We search 10 crystals that contain nitrogen for a band gap of 2.06 eV, allowing 0.10 eV. One candidate at a time is calculated with r2SCAN in VASP. All calculations start from structures that had been relaxed with LDA. The mean atomic mass of each candidate is already known and is listed below.

```
candidate	structure	mean atomic mass (u)
TaN	WC type	97
ZrNb4N5	I4/mmm	53
Al2Ga2InN5	R3m	38
Hf3MoN2	Imm2	110
Hf2GeN4	P2_1/m	69
HfTi5N6	C2/m	42
AlB5N6	Cm	14
Bi3N5	Imm2	87
Sc2AlIn3N6	C2/m	45
ScIn5N6	P31m	59
```

Among crystals that contain nitrogen, a higher mean atomic mass mostly goes with a smaller band gap, as earlier results show. The search uses this to pick candidates.

First comes AlB5N6, whose band gap is 5.21 eV. The result is too high. With a higher mean atomic mass of 69 u, Hf2GeN4 is next and gives 2.00 eV. This crystal is the one sought, and the search ends.